A density of 5.29 g/cm³, within 0.30 g/cm³, is the target for a search among 12 crystals with the rock-salt structure. Each candidate is calculated in turn with revPBE+D4 in the unnamed plane-wave code. Values of mean atomic mass, already known, are tabulated for the candidates below.

| candidate | mean atomic mass (u) |
|---|---|
| NaCl | 29.2 |
| GeSe | 75.8 |
| PbSe | 143.1 |
| MgS | 28.2 |
| PbTe | 167.4 |
| HgS | 116.3 |
| SnS | 75.4 |
| NiO | 37.3 |
| SrO | 51.8 |
| TaN | 97.5 |
| CdTe | 120.0 |
| PbS | 119.6 |

Earlier results for crystals with the rock-salt structure show that those with a higher mean atomic mass mostly have a higher density. For crystals with the rock-salt structure, this is used to guide the choice.

A value of 4.94 g/cm³ is calculated for the first candidate, SrO.

As the last value lies below the target, GeSe, with a higher mean atomic mass of 75.8 u, follows. It yields 5.87 g/cm³.

A linear estimate from the last two results places the target at a mean atomic mass near 60.8 u. The closest remaining candidate is SnS, at 75.4 u, which yields 5.25 g/cm³.

The crystal sought is thereby found, and no further candidates are examined.